Using VASP and HSE06+D3(BJ), the band gap of 12 crystals that contain mercury is calculated one candidate at a time until a value of 0.816 eV within 0.030 eV is found. The crystal structures had been relaxed beforehand with PBEsol.

Values of mean atomic mass, already known, are tabulated for the candidates below.

```
candidate,structure,mean atomic mass (u)
ZnHgO2,P3m1,74.5
HgCdTe2,P3m1,142.1
Hg3SeS2,I-4m2,124.1
CdHgTeSe,R3m,129.9
Zn3HgSe4,Pm,89.1
Cu2HgSiTe4,I-42m,108.3
CdHgSeS,P3m1,106.0
Hg2O,Pn-3m,139.1
Hg3As2,Pn-3m,150.3
BaSrHgAs2,P3m1,115.1
Hg4Te3Se,P3m1,158.0
Hg2TeS,P3m1,140.2
```

The choice is guided by earlier results for crystals that contain mercury, in which a higher mean atomic mass mostly came with a smaller band gap.

1. The search starts with HgCdTe2, which gives 0.616 eV.
2. With the result too low, CdHgTeSe is calculated next, as its mean atomic mass of 129.9 u is lower. The value obtained is 0.169 eV.
3. A step away from the target is seen for CdHgTeSe, against the rule of thumb. The mean atomic mass is thus not all that matters. The search is resumed. As the last value lies below the target, Zn3HgSe4, with a lower mean atomic mass of 89.1 u, follows. It yields 1.583 eV.
4. By linear estimate, the target corresponds to a mean atomic mass of about 111.2 u. The next candidate is therefore Cu2HgSiTe4, whose mean atomic mass is 108.3 u. It gives 0.817 eV.

The target of 0.816 eV is met, so this is the crystal that was looked for.